To find which of 12 crystals that contain niobium reached a mean nearest-neighbour distance of 2.742 Å, within 0.020 Å, candidates were calculated singly with PET-OMat-S in UPET. The table gives the mean atomic mass of each candidate, known in advance.

| candidate | structure | mean atomic mass (u) |
|---|---|---|
| TiTaNbC3 | P3m1 | 60 |
| NbV2Ga | Ama2 | 66 |
| Nb3Ga2 | P4/mbm | 84 |
| NbW8 | I4/mmm | 174 |
| Nb8Ni2SiSn | P422 | 84 |
| NbW2Si5Sn | Cm | 80 |
| NbSiC2 | P-4m2 | 36 |
| TaNb4N5 | C2/m | 62 |
| TiNb | CsCl type | 70 |
| HfTi3NbN5 | I4mm | 49 |
| NbNiRuSi2 | I-4m2 | 62 |
| TaNbP2 | C2 | 84 |

For crystals that contain niobium, earlier results suggested that a higher mean atomic mass usually meant a larger mean nearest-neighbour distance, so the search followed that lead.

The calculation for TiTaNbC3, the first candidate, gave 2.209 Å.

Too low, and the search moved to a higher mean atomic mass, choosing Nb3Ga2 (84 u), which gave 2.594 Å.

Since the value was below the target, NbW8 was tried next, with a higher mean atomic mass of 174 u. The result was 2.750 Å.

That was close enough to 2.742 Å, so this crystal was the one the search had been looking for. It took three runs.